# The share of Cd replaced by Mg needed for a chosen lattice parameter a in Cd4TeSeS2 (Pm)

For Cd4TeSeS2 (Pm), which share of Cd replaced by Mg brings the lattice parameter a to 7.004 Å, within 0.004 Å? We calculate it with PET-MAD-S 1.6+D3(BJ), using UPET 0.3.1. The available runs are at 0, 12.5, 50, 87.5 and 100 % only.

The first run, at 12.5 %, gives 6.997 Å. This is below the target, and one run is not enough to know which way to move. At 50 % the result is 6.893 Å. The result moved away from the target, so the next run is at 0 %, the other way: 7.016 Å. Between 0 % and 12.5 %, which are neighbours, the result passes through 7.004 Å. Still, neither run is within the tolerance. We report 12.5 % as the closest, at 6.997 Å. A straight line between the two points gives about 8 % for the target.